The task: find the pressure at which the minimum optical phonon frequency of TiAl (P4/mmm) comes to 286 cm⁻¹, within 3 cm⁻¹. The runs use r2SCAN in the unnamed plane-wave code. The choice of settings is fixed. Calculations can be done at 0, 5, 10, 15 and 20 GPa, and at no other values.

The search begins at 20 GPa, with a result of 328 cm⁻¹. Because the first run sat at the end of the range and came out too high, only one side can be searched. 10 GPa is tried next. It yields 306 cm⁻¹. By a straight line through the last two points, the target lies at about 0.9 GPa. The run at 0 GPa, the nearest setting, gives 278 cm⁻¹. Next comes a linear estimate. The last two runs point to about 2.9 GPa. At 5 GPa, the closest setting, the result is 292 cm⁻¹. The search ends without a match. Settings 0 GPa and 5 GPa are neighbours, and 286 cm⁻¹ falls between their results. Both miss the tolerance. Of the two, 5 GPa comes closest at 292 cm⁻¹. Linear interpolation puts the target near 2.9 GPa.